Target: a band gap of 0.88 eV (tolerance 0.07 eV) among 13 crystals of space group P3m1. I run LDA in GPAW 26.7.0 on one candidate after another. The structures were relaxed beforehand with PBE, not with the method used here. I already have the mean atomic mass for each of them:

| candidate | mean atomic mass (u) |
|---|---|
| AlGa2As2P | 57.9 |
| GaInSb2 | 107.0 |
| BeCdHgTe3 | 117.5 |
| HgCdTe2 | 142.1 |
| VSiC2 | 25.8 |
| Mg2SeS | 39.9 |
| Na3Li3Sb2 | 41.7 |
| Mg5Zn3SeS7 | 38.8 |
| Li6AlPb5 | 92.1 |
| Ge2SnTeSe2 | 91.6 |
| ZnInNiSn | 89.4 |
| TiSi2C3 | 23.3 |
| AlGa5Sb3P3 | 69.5 |

For crystals of space group P3m1, earlier results suggest that the band gap is mostly smaller where the mean atomic mass is higher. I pick candidates on that basis.

First candidate: Mg5Zn3SeS7. Its band gap comes out as 1.72 eV.

Above target, so I go to ZnInNiSn, with a higher mean atomic mass of 89.4 u, and get 0.00 eV.

Drawing a straight line through the last two points, I expect the target near a mean atomic mass of 63.5 u. I take AlGa2As2P (57.9 u) and get 0.63 eV.

A straight line through the last two results puts the target at a mean atomic mass of about 45.4 u. Of the candidates left, Na3Li3Sb2 is nearest (41.7 u), and it gives 0.81 eV.

That is the one. I stop here.